The mean nearest-neighbour distance of HfN (rock salt) as a function of biaxial strain in the (001) plane

To pin down the biaxial strain in the (001) plane at which HfN (rock salt) had a mean nearest-neighbour distance of 2.2374 Å, within 0.0006 Å, a series of PBEsol runs was made in CP2K. Only a fixed set of settings was available for the simulations: 0, +0.5, +1 and +1.5 %.

At 0 %, the starting point, the result was 2.2451 Å. Since the first run, at one end of the settings, had landed too high, the remaining candidates all lay on one side of it. The calculation at +1 % followed and returned 2.2371 Å.

This matched 2.2374 Å closely enough, and the search was complete. An interpolation between the runs put the exact value of 2.2374 Å at about +0.962 %.